The goal is a maximum zone-centre phonon frequency without LO shift of 459 cm⁻¹, with a tolerance of 10 cm⁻¹. We go through 16 crystals that contain nickel one at a time and calculate the maximum zone-centre phonon frequency without LO shift with HSE06 in the unnamed code.

From earlier calculations, the mean nearest-neighbour distance of every candidate is already known:

```
candidate            mean nearest-neighbour distance (Å)
TaNi6Si4 (P-6m2)                                  2.2752
Ta2Al3Ni (P6_3/mmc)                               2.5744
ZrNi6Si4 (P-6m2)                                  2.2978
InNiAuSn (P3m1)                                   2.6223
NiAuO2 (R-3m)                                     1.9913
Sr2NiCuAs2 (P-6m2)                                2.6741
Al4Ni3Rh (P4/mmm)                                 2.4876
Sr2NiCuP2 (P-6m2)                                 2.5940
TiNi4Ge3 (Im-3m)                                  2.5287
Al4Ni3Ag (Cmmm)                                   2.5249
Al2Ni3Cu (P4/mmm)                                 2.4478
NiPt2Sn (P4/mmm)                                  2.7652
NiAuSn4 (P4/mmm)                                  2.7615
Al3Ni2Rh (P-3m1)                                  2.5032
Al4Ni3Pt (Cmmm)                                   2.5088
Sr2NiCuSb2 (P-6m2)                                2.8301
```

Earlier results for crystals that contain nickel show that those with a larger mean nearest-neighbour distance mostly have a lower maximum zone-centre phonon frequency without LO shift. This guides the choice of the next candidate.

First, we calculate Al4Ni3Rh and obtain 400 cm⁻¹. Since the value is too low, the next choice is Al2Ni3Cu, with a smaller mean nearest-neighbour distance of 2.4478 Å. The calculation returns 361 cm⁻¹. The result for Al2Ni3Cu increases the distance to the target, against expectation from its mean nearest-neighbour distance. The search proceeds with other candidates. Since the value is too low, the next choice is ZrNi6Si4, with a smaller mean nearest-neighbour distance of 2.2978 Å. The calculation returns 423 cm⁻¹. A straight line through the last two results puts the target at a mean nearest-neighbour distance of about 2.2107 Å. Of the remaining candidates, TaNi6Si4 comes nearest (2.2752 Å) and gives 454 cm⁻¹. This crystal matches the target of 459 cm⁻¹, so no further candidate is needed.